We want to find the pressure that brings the mean nearest-neighbour distance of Rh (fcc) to 2.7068 Å, give or take 0.0020 Å, using GFN1-xTB in tblite. Runs can be done at 0, 3, 6 and 9 GPa, but not at any setting in between or beyond.

We start at 9 GPa and get 2.6829 Å. The current result is too low. Given that pressure usually brings the atoms closer together, the setting 3 GPa is the sensible next step, and it yields 2.7069 Å. That meets the target of 2.7068 Å. The search is complete after two runs.